Among 12 crystals that contain strontium, one with a volume per atom of 12.57 Å³, within 0.60 Å³, is sought. The volume per atom is obtained with PBEsol in VASP, one candidate per run.

For each candidate, the mean atomic mass is available in advance:

| candidate | mean atomic mass (u) |
|---|---|
| SrMgSe2 (R-3m) | 67.47 |
| Sr2ZrHfP4 (Imma) | 71.11 |
| SrCa2BiN (P4/mmm) | 78.15 |
| SrCaSn (Pnma) | 82.14 |
| BaSrZr2O6 (Cmmm) | 50.34 |
| BaSrTi2O6 (P4/mmm) | 41.67 |
| SrZnO2 (P4/mmm) | 46.25 |
| Sr2NbGaO6 (P4/mmm) | 43.39 |
| Sr3CaZn2N4 (Amm2) | 48.97 |
| BaSr2TiMoO8 (R3m) | 44.95 |
| SrSnBi2O6 (Fm-3m) | 72.03 |
| Sr3PbS4 (Pm-3m) | 74.79 |

Among crystals that contain strontium, a higher mean atomic mass has mostly gone with a larger volume per atom in earlier results. The choice of candidates follows this trend.

SrZnO2 is calculated first and gives 13.74 Å³. The result is too high, so the next candidate has a lower mean atomic mass: Sr2NbGaO6, at 43.39 u. It gives 12.39 Å³. This crystal meets the target, which ends the search.